Target density for YB2 (P6/mmm): a scan over share of Y replaced by Lu

The aim is to find the share of Y replaced by Lu at which the density of YB2 (P6/mmm) reaches 5.08 g/cm³, within 0.20 g/cm³. Calculations with PBEsol in ABINIT answer this. Runs were possible only at the settings 0, 33.3, 66.7 and 100 %.

The starting point is 100 %. It gives 10.03 g/cm³.

Since the first setting lies at one end of the range, a result that is too high leaves only one side open. The search moves to 33.3 %. This run gives 6.69 g/cm³.

A linear estimate from the last two points puts the target near 1 %. We run at 0 %, the closest setting available. The result is 5.17 g/cm³.

The target is reached at 0 %, with 5.17 g/cm³. In total, three runs were made.